The question is which of 11 crystals of space group P-4m2 has a maximum atomic spin moment of 3.7 μB, within 0.1 μB. I calculated the maximum atomic spin moment one candidate at a time with PBEsol in VASP 6.6.1.

Here is the mean nearest-neighbour distance for each candidate, taken from earlier calculations:

```
candidate   mean nearest-neighbour distance (Å)
CrAl2FeGe2                                2.501
CeIn3Cd2Rh                                2.859
MnAl2RePb2                                2.665
Co3Ni3PtW                                 2.506
Mn3Al2Co3                                 2.476
Na2CdFeAs2                                2.766
TiCo8W3                                   2.431
MnFe3CoPd3                                2.561
Ca2ScMnBi4                                3.078
Ca2ZrMnBi4                                3.066
HfV2GeO8                                  1.904
```

Among crystals of space group P-4m2, a larger mean nearest-neighbour distance has mostly gone with a larger maximum atomic spin moment in earlier results. I relied on that when picking candidates.

1. The first candidate is CeIn3Cd2Rh, and its maximum atomic spin moment comes out as 0.6 μB.
2. The value is too low, so Ca2ScMnBi4 is tried next for its larger mean nearest-neighbour distance of 3.078 Å. It gives 3.7 μB.

That matches 3.7 μB, so this is the crystal I was after, found in two runs.